**Choice of share of In replaced by Al for a target lattice parameter a of In4SbAsP2 (Pm)**

The lattice parameter a of In4SbAsP2 (Pm) should reach 7.4873 Å, within 0.0300 Å. The share of In replaced by Al needed for this is found by revTPSS calculations in VASP. Calculations are available only at 0, 25, 50, 75 and 100 %.

The run at 25 % comes first and gives 7.3467 Å. The result falls short of the target, but one run cannot show the direction. A second run, at 50 %, yields 7.2299 Å. The result moved away from the target, so the next run is at 0 %, on the other side, giving 7.5052 Å. This is within tolerance of the target, 7.4873 Å, and the search ends after three runs. Between the runs, the interpolated setting for exactly 7.4873 Å is about 2.8 %.